# Which strain along [1-100] under uniaxial stress gives the wanted uniaxial stress for Co3Si (P6_3/mmc)

The uniaxial stress of Co3Si (P6_3/mmc) should come to 11.16 GPa, within 1.00 GPa. The question is which strain along [1-100] under uniaxial stress achieves this. Runs with HSE06 in the unnamed plane-wave code are used to find out. The search is limited to -3, -1.5, +1.5 and +3 %. Runs cannot be made at any other setting.

The search starts at −1.5 %. The result is −6.41 GPa.

The value so far is too low. It is known that more stretching needs more tensile stress. The next setting is therefore +1.5 %. It gives 5.87 GPa.

The last two runs suggest, on a straight line, a setting of about +2.8 %. The nearest available one is +3 %. At +3 %, the value is 11.17 GPa.

This lies within the tolerance. The search took three runs.

All runs are collected below. The order is the order of calculation.

| strain (%) | uniaxial stress (GPa) |
|---|---|
| −1.5 | −6.41 |
| 1.5 | 5.87 |
| 3 | 11.17 |